# A search over the biaxial strain in the (0001) plane for a target strain normal to the plane of HfTi4Se7S3 (P3m1)

The question is this. At which biaxial strain in the (0001) plane does the strain normal to the plane of HfTi4Se7S3 (P3m1) reach -0.80 %, within 0.10 %? Calculations with PBE+D3(BJ) in GPAW will answer it. Runs are possible at -2.4, -1.2, +1.2 and +2.4 %, and at no other setting.

The search starts at -1.2 %, which gives 0.62 %. So far the result is too high. It is known that a crystal that is stretched in a plane usually gets thinner across it. The search therefore moves to +1.2 %. The value there is -0.60 %. The value approached the target without reaching it. We therefore go on to +2.4 %, which yields -1.17 %. Neither +1.2 % nor +2.4 % gives a result within the tolerance, although the target of -0.80 % lies between them. No other setting lies in between. The closest result is -0.60 %, from +1.2 %. A straight line between the two points meets the target near +1.6 %.